This entry records a search for the pressure at which TiO2 (P6_3/mmc) attains a lattice parameter c of 9.434 Å to within 0.010 Å, using PBEsol in VASP. For this question the available runs cover 0, 2, 4, 6 and 8 GPa only.

A first calculation at 4 GPa returns 9.495 Å.

The value so far is too high, and since pressure usually shortens the lattice parameters, the next setting to try is 6 GPa, which gives 9.436 Å.

The value is close enough to the target of 9.434 Å, which ends the search after two runs.